This memo sets out a search among 12 crystals that contain selenium for a longitudinal speed of sound of 3.987 km/s within 0.070 km/s, calculating one candidate at a time with Stillinger-Weber in LAMMPS 22 Jul 2025. The table below lists the volume per atom of every candidate, as obtained in earlier calculations.

| candidate | structure | volume per atom (Å³) |
|---|---|---|
| Zn2TeSe | P-4m2 | 25.6 |
| Hg5Se4S | I-4m2 | 27.5 |
| Zn7Se3S4 | R3m | 21.1 |
| Cd6TeSe4S | P3m1 | 28.1 |
| Hg2SeS | Pmn2_1 | 26.6 |
| Zn3HgSeS3 | R3m | 21.9 |
| ZnCdHgSe3 | P3m1 | 26.0 |
| Zn5HgTe4Se2 | P3m1 | 27.2 |
| Hg4Te3Se | Pmm2 | 32.2 |
| ZnHgTeSe | Pmm2 | 28.0 |
| CdHgTeSe | R3m | 30.7 |
| Cd12Te2SeS9 | P31m | 26.4 |

Earlier results for crystals that contain selenium show that those with a larger volume per atom mostly have a lower longitudinal speed of sound. This guides the choice of candidates.

We began with Cd12Te2SeS9, which gives 4.492 km/s. Since the value is too high, the search moves to a larger volume per atom and takes Cd6TeSe4S (28.1 Å³), which yields 4.007 km/s. That identifies the crystal sought. The search is complete after two runs.